For W2MoSeS5 (Cm), the transverse strain should be -0.34 %, within 0.03 %. Which strain along [010] under uniaxial stress gives this? PET-MAD-S 1.6+D3(BJ) calculations in UPET are used to find out. We can run the calculation at -2, -1, +1 and +2 % only.

We begin at -1 % and get 0.18 %. So far the value is too high. Since a crystal that is stretched in one direction usually shrinks across it, we move to +2 %. The result is -0.33 %. This is within the tolerance. The search ends.